# Looking for the strain along [010] under uniaxial stress that gives Mo4Se5S3 (Cm) the wanted density

Looking for the strain along [010] under uniaxial stress that puts the density of Mo4Se5S3 (Cm) at 6.172 g/cm³ to within 0.004 g/cm³, using PET-MAD-S 1.6+D3(BJ) calculations in UPET. The available settings are limited to -1, -0.5, 0, +0.5 and +1 %, and the answer must be sought among these.

First run at -1 %: 6.192 g/cm³.

0 % is the next setting to try, since the current value is too high and stretching a crystal usually lowers its density. It comes out at 6.152 g/cm³.

A straight line through the last two runs hits the target at about -0.50 %. The nearest available setting is -0.5 %, which gives 6.171 g/cm³.

That matches 6.172 g/cm³ within the tolerance. Search finished.

To keep track, the runs just described are listed here in the order they were made.

```
strain (%)  density (g/cm³)
-1                    6.192
0                     6.152
-0.5                  6.171
```